To find the pressure at which the lattice parameter c of LaCu2 (P6/mmm) is 3.71 Å, within 0.01 Å, I ran a series of calculations with optB88-vdW in SIESTA 5.4.2. I should add that I can only run the calculations at 0, 2.5, 5, 7.5 and 10 GPa and at nothing in between.

The first setting was 0 GPa, with a result of 3.86 Å. Since the value was too high and pressure usually shortens the lattice parameters, the sensible next step was 2.5 GPa. It gave 3.78 Å.

The last two runs, joined by a straight line, point to about 4.7 GPa. I ran the nearest setting available, 5 GPa, which came out at 3.71 Å. Since this lies within the tolerance, the search was complete after three runs.